Matching a required minimum direct gap within films that contain lanthanum

Sought: one of 14 films that contain lanthanum with a minimum direct gap of 3.0 eV, within 0.1 eV. Candidates are calculated one at a time with PBEsol in the unnamed plane-wave code.

The table gives the mean nearest-neighbour distance of every candidate from earlier calculations.

```
candidate          crystal structure                     film  mean nearest-neighbour distance (Å)
LaAlO3(11-20)                   R-3c                    5.4 Å                                1.940
LaY3O6(11-20)                   P3m1                    3.7 Å                                2.131
LaNiBi(110)             half-Heusler                    4.7 Å                                2.498
LaBiO4(001)                     C2/c                   10.3 Å                                2.135
LaTaSiGeO8(100)                I-4m2                   10.4 Å                                1.780
La5As4P(100)                    Immm                    4.3 Å                                2.811
La2ScInO6(010)                P2_1/c                   11.7 Å                                2.132
LaZnPO(100)                   P4/nmm                    6.0 Å                                2.308
La5Bi5Se2O18(001)                  –  10 Å, Se at the surface                                2.177
LaScO3(001)                     Pnma                   11.3 Å                                2.113
KLaTi2O6(100)                  I-42m                    5.5 Å                                1.967
La2SbTe3(100)                 P4/nmm                    8.8 Å                                3.088
La2SeNF(010)                    C2/m                    8.1 Å                                2.390
La5Bi5S2O18(001)                   –   10 Å, S at the surface                                2.168
```

Within films that contain lanthanum, earlier results show mean nearest-neighbour distance and minimum direct gap mostly moving in opposite directions, a larger mean nearest-neighbour distance with a smaller minimum direct gap. This guides the search.

For KLaTi2O6(100), the first candidate, the minimum direct gap is 3.2 eV. This is too high, so the next candidate has a larger mean nearest-neighbour distance: LaScO3(001), with 2.113 Å. It gives 3.6 eV. The rule of thumb fails for LaScO3(001), whose result lies further from the target. The mean nearest-neighbour distance is not the only factor. Since that is too high, we choose LaZnPO(100), with a larger mean nearest-neighbour distance of 2.308 Å, and obtain 0.9 eV. The last two results, joined by a straight line, suggest a mean nearest-neighbour distance of about 2.156 Å. The nearest candidate still available is La5Bi5S2O18(001) at 2.168 Å. It gives 0.3 eV. Contrary to the rule of thumb, the result for La5Bi5S2O18(001) moved away from the target, which shows that mean nearest-neighbour distance is not all that counts. Since the result is too low, we chose LaY3O6(11-20), whose mean nearest-neighbour distance is smaller at 2.131 Å, and obtained 3.0 eV. The result is within the tolerance. This crystal is the one sought, found after five runs.